Goal: a Debye temperature of 564 K, within 20 K, among 13 crystals that contain oxygen. Method HSE06, program unnamed, one crystal per run. Candidates with their volume per atom, as calculated before:

| candidate | structure | volume per atom (Å³) |
|---|---|---|
| Rb2O | antifluorite | 25.90 |
| InWO4 | Cmmm | 11.94 |
| GeO2 | I-42d | 16.56 |
| BaSrO2 | P-3m1 | 18.61 |
| Hf3TiO8 | Immm | 12.00 |
| IrRuO4 | I4_1md | 10.32 |
| GaMoO4 | Cmmm | 10.33 |
| ScWO4 | Cmmm | 11.50 |
| InMoO4 | Cmmm | 11.92 |
| CaHgO2 | R-3m | 17.47 |
| Sr6SiGeO2 | P4/mmm | 25.59 |
| AlMoO4 | Cmmm | 9.75 |
| Ca2Ti2O5 | P4/mmm | 12.05 |

Among crystals that contain oxygen, those with a larger volume per atom have mostly had a lower Debye temperature in earlier results, so the search uses volume per atom as a guide.

1. The first candidate, Hf3TiO8, gives 533 K.
2. Below target, so smaller volume per atom next: ScWO4, volume per atom 11.50 Å³, gives 555 K.

Accepted as the crystal looked for. Total: two runs.